Sought is the one among 11 crystals that contain scandium whose effective electron mass equals 4.33 mₑ within 0.09 mₑ. Each candidate is calculated in turn with PBEsol using CP2K. With r2SCAN, the crystal structures had been relaxed prior to the calculations reported here. Earlier calculations give the following values of band gap for the candidates.

```
candidate,band gap (eV)
Sc4InN5 (R-3m),0.403
YScAl2O6 (P-3m1),3.858
LuYSc2O6 (Imm2),3.314
LuScAl2Se6 (P2_1/c),0.459
Lu2ScAlO6 (I4/m),3.551
LiScPb2O6 (P-31m),1.494
Ca2ScNbO6 (P4/mmm),1.350
LuScO3 (R3),4.282
Sc2ZnSnN4 (Pm),0.857
LaScB2S6 (R-3),1.811
Sc3AlO6 (R-3),4.035
```

For crystals that contain scandium, earlier results point to a trend: a larger band gap mostly comes with a larger effective electron mass. The choice of candidates follows it.

The search begins with Sc3AlO6, which gives 2.47 mₑ.

For LuScO3, chosen for its larger band gap of 4.282 eV after a result that was too low, the calculation gives 4.34 mₑ.

The target of 4.33 mₑ is met within the tolerance by this crystal, and no further candidates are needed.